For Sc2Se3 (Pnma), the biaxial strain in the (100) plane is varied until the density comes to 4.97 g/cm³ within 0.01 g/cm³. Runs use VASP with PBE. The available settings are -2, -1, 0, +1 and +2 %. Runs at other settings are not possible.

At 0 %, the first calculation gives 5.07 g/cm³. So far the value is too high. Given that stretching a crystal usually lowers its density, +1 % is run next and produces 5.01 g/cm³. From a straight line through the last two results, the target lies near +1.7 %. At +2 %, the closest available setting, the result is 4.95 g/cm³. Between +1 % and +2 %, two neighbouring settings, the result passes 4.97 g/cm³ without either run falling within the tolerance. The best available setting is +2 %, with 4.95 g/cm³, and a linear estimate puts the target at about +1.7 %.